### Selecting from crystals of three elements by density

Among 14 crystals of three elements, one with a density of 12.39 g/cm³ (tolerance 0.30 g/cm³) is sought. The density is calculated candidate by candidate using PET-MAD-S 1.6 in UPET 0.3.1. The table below gives the known mean atomic mass of every candidate.

| candidate | mean atomic mass (u) |
|---|---|
| ZnSiN2 (R3m) | 30.37 |
| Hf2Ni2Sn (P4/mbm) | 118.62 |
| MgCdS2 (R-3m) | 50.21 |
| NbV3N5 (Cm) | 35.09 |
| YIn2N3 (P-3m1) | 60.09 |
| Au2SnBi (P-6m2) | 180.41 |
| NbWMo2 (Heusler) | 117.16 |
| In4AsP3 (Amm2) | 78.39 |
| HfVSi2 (Pmmm) | 71.40 |
| V2Pb2O7 (Fd-3m) | 57.12 |
| TaNbN (P1) | 95.95 |
| Al3AsP2 (C222) | 36.30 |
| TiTaSi4 (P2/c) | 56.86 |
| Ga5SbAs4 (Cm) | 77.01 |

Candidates are picked using a trend seen in earlier results for crystals of three elements, where a higher mean atomic mass mostly goes with a higher density.

First, NbWMo2 is calculated: 11.95 g/cm³. The result falls short of the target, so a crystal with a higher mean atomic mass is needed. Hf2Ni2Sn, with 118.62 u, gives 11.84 g/cm³. Against expectation, the value for Hf2Ni2Sn is further from the target, so the mean atomic mass is only part of the picture. As the result is too low, the search moves to a higher mean atomic mass, choosing Au2SnBi (180.41 u). This gives 12.35 g/cm³. The search is complete after three runs, as this is the crystal sought.